We want to find the strain along [010] under uniaxial stress at which GaAlP2 (Cm) has a minimum direct gap of 1.574 eV, within 0.008 eV. The runs are done with PBEsol in ABINIT. Keep in mind that calculations are available only at -1.2, 0, +1.2 and +2.4 %, so the answer has to be one of these settings.

Starting at +2.4 %, we find 1.330 eV.
A value that is too low at an extreme setting leaves only one direction open. Accordingly, 0 % was examined next, and it gave 1.579 eV.
This meets the target of 1.574 eV within the tolerance, so no further runs are needed.
An interpolation between the calculated points puts the exact value of 1.574 eV at roughly +0.05 %.